# Tuning the mean nearest-neighbour distance of BN (wurtzite) by strain along [1-100] under uniaxial stress

Target: a mean nearest-neighbour distance of 1.569 Å for BN (wurtzite), within 0.001 Å. Calculations with GFN1-xTB in tblite 0.8.0 search over strain along [1-100] under uniaxial stress. Available settings for runs: -1, 0, +1 and +2 %, and none in between.

The search starts at 0 % and gets 1.564 Å. The value so far is too low. Since stretching a crystal usually moves its atoms apart, the next run uses +1 %, which gives 1.567 Å. A linear estimate from the last two runs puts the target near +1.7 %. The closest setting, +2 %, yields 1.569 Å. The result lies within tolerance, and the search is complete after three runs.